### Searching among crystals of space group P4/mmm that contain tungsten for a given density of states near the Fermi level

Among 10 crystals of space group P4/mmm that contain tungsten, we look for one with a density of states near the Fermi level of 0.796 states/eV per atom, within 0.020 states/eV per atom. The density of states near the Fermi level is calculated with PBEsol in CP2K 2026.2 for one candidate after another. The atomic positions and cell shapes come from an earlier relaxation with PBE. For every candidate the mean atomic mass is known beforehand, and we list it below.

```
candidate  mean atomic mass (u)
HfWN2                        98
TiWN2                        65
ZrRu2W                      119
Al5CuW2                      71
TaAl5CuW                     70
NbAl5CuW                     59
ZrWN2                        76
VWN2                         66
WMoN2                        77
CuW                         124
```

Among crystals of space group P4/mmm that contain tungsten, a higher mean atomic mass has mostly gone together with a higher density of states near the Fermi level in earlier results, and this guides our choice.

Our first candidate, ZrWN2, has a density of states near the Fermi level of 0.545 states/eV per atom.

The result is below the target. We therefore try HfWN2, with a higher mean atomic mass of 98 u, and obtain 0.532 states/eV per atom.

For HfWN2, the result went the wrong way despite the rule of thumb. Clearly the mean atomic mass does not decide everything, and the search goes on. We fall short of the target, so the next candidate is CuW, with a higher mean atomic mass of 124 u. Its result is 0.798 states/eV per atom.

The search is finished, since this crystal comes close enough to 0.796 states/eV per atom. It took three runs.